**The maximum atomic spin moment of Mn2AlB2 (Cmmm) as a function of pressure**

The aim was to find the pressure at which the maximum atomic spin moment of Mn2AlB2 (Cmmm) came to 0.32 μB, within 0.01 μB. The runs used PBEsol in VASP. Only a fixed set of settings was available for the simulations: 0, 2.5, 5 and 7.5 GPa.

A first calculation at 7.5 GPa yielded 0.26 μB.

An extreme setting opened the search and produced a value below the target. The next step therefore went the only way left, to 2.5 GPa, where the result was 0.32 μB.

That settled it. The result lay within the tolerance, and two runs had been enough.